At which biaxial strain in the (001) plane does the volume per atom of Ga2Cu (P4/mmm) reach 15.356 Å³, within 0.050 Å³? This is answered with PBEsol calculations in SIESTA 5.4.2. Calculations can be carried out only at the following settings: 0, +1.5, +3 and +4.5 %.

At 0 %, the first run gives 15.086 Å³.

It is known that stretching a crystal usually gives it more volume. With the current value too low, the search moves to +1.5 %, and the run returns 15.375 Å³. Here the result falls within the tolerance, which concludes the search.